At which biaxial strain in the (0001) plane does the in-plane stress of Li2NbBiO6 (R-3) reach 1.0 GPa, give or take 0.2 GPa? Calculations with PBE in Quantum ESPRESSO can answer that. Only -1, -0.5, +0.5 and +1 % are available as settings for the runs.

The search opens at -0.5 %, with a result of -1.0 GPa. Physics gives a clear hint here, since more stretching needs more tensile stress. As the value so far is too low, the next step is +1 %, which yields 1.9 GPa. A linear estimate from the last two runs points to about +0.53 %. The nearest setting we can use is +0.5 %, and it gives 1.0 GPa. With 1.0 GPa at +0.5 %, the target is met after three runs.